For NaS (P6_3/mmc), the question is which pressure brings the minimum direct gap to 2.337 eV within 0.010 eV. Calculations with HSE06@PBE in GPAW 26.7.0 were used to find out. The geometries come from an earlier relaxation with PBE. The calculations were limited to the settings 0, 2, 4 and 6 GPa. Any answer therefore refers to one of these values rather than to a point in between.

At 0 GPa, the first calculation gives 2.259 eV.

The first run used the setting at one end of the available range, and the value it gave was too low. This meant that only the settings on one side of it were left to try, so the next run used 2 GPa, which gave 2.343 eV.

This meets the target: at 2 GPa the value is 2.343 eV, after two runs in total.

If the runs are interpolated, a value of exactly 2.337 eV would occur at roughly 1.86 GPa.